Using PBE in SIESTA, runs at several settings of strain along [0001] under uniaxial stress are made until the band gap of LuSc3Al2Ga2O12 (R3) lies within 0.010 eV of 4.051 eV. Results can be obtained for -1.2, 0, +1.2 and +2.4 %, and for no other settings.

A first calculation at −1.2 % yields 4.327 eV. Result of the first run: too high, at an extreme setting. That leaves the settings on one side only. Next: +1.2 %, which gives 4.155 eV. By a linear estimate from the last two runs, the target lies near +2.7 %. The closest setting available, +2.4 %, gives 4.045 eV. Since this lies within the tolerance of the target value, no further runs are needed.